Search over biaxial strain in the (0001) plane for TiB2 (P6/mmm), target product of resistivity and mean free path 28.00 ×10⁻¹⁶ Ω m² within 0.30 ×10⁻¹⁶ Ω m², using PBEsol in the unnamed plane-wave code. Settings other than -1, 0, +1 and +2 % cannot be run.

At +1 % the result is 25.53 ×10⁻¹⁶ Ω m². Too low, and the direction is not yet known, so a second run at +2 %: 28.09 ×10⁻¹⁶ Ω m². The target of 28.00 ×10⁻¹⁶ Ω m² is met within tolerance, so the search stops here.